# The effective hole mass across crystals that contain aluminium and how to hit a target

This section looks for a crystal among 11 crystals that contain aluminium whose effective hole mass is 2.624 mₑ, give or take 0.100 mₑ. Candidates are calculated one by one with LDA in GPAW. We used crystal structures relaxed earlier with PBE.

Earlier calculations give the band gap of each candidate, as listed below.

\begin{tabular}{lrr}
\hline
candidate & structure & band gap (eV) \\
\hline
Li2AlGaO4 & C222\_1 & 3.7 \\
Al4Sb2AsP & Pm & 0.7 \\
Al2GaP3 & Cc & 1.5 \\
AlGaCu2Te4 & I-4 & 0.4 \\
AlGa2InO6 & Cm & 1.5 \\
Al3InAs2P2 & Pm & 1.0 \\
AlBiO3 & R3c & 2.8 \\
Al2GaAs2P & P3m1 & 1.1 \\
Al2Ga2InP5 & Imm2 & 1.3 \\
AlInI6O18 & P3 & 3.1 \\
Al4Sb2AsP & Fmm2 & 0.8 \\
\hline
\end{tabular}

Looking at earlier results for crystals that contain aluminium, a larger band gap usually comes with a larger effective hole mass. The search makes use of this.

The search opens with AlBiO3, and its effective hole mass is 1.935 mₑ. Since the result is below the target, the next candidate should have a larger band gap. We pick AlInI6O18 (3.1 eV), which gives 2.696 mₑ. It therefore matches the target of 2.624 mₑ, and the search is complete.